The pressure giving TaNbN2 (C2/m) a mean nearest-neighbour distance of 2.1489 Å (within 0.0004 Å) is sought. Each run uses PBE in GPAW. Runs are available only at 0, 1.5, 3 and 6 GPa.

First run at 0 GPa gives 2.1531 Å. Because pressure usually brings the atoms closer together, a value that is too high calls for a step toward 1.5 GPa. Run at 1.5 GPa: 2.1511 Å. A line through the last two results gives about 3.2 GPa. Nearest setting is 3 GPa, result 2.1488 Å. That meets the tolerance. No further runs needed.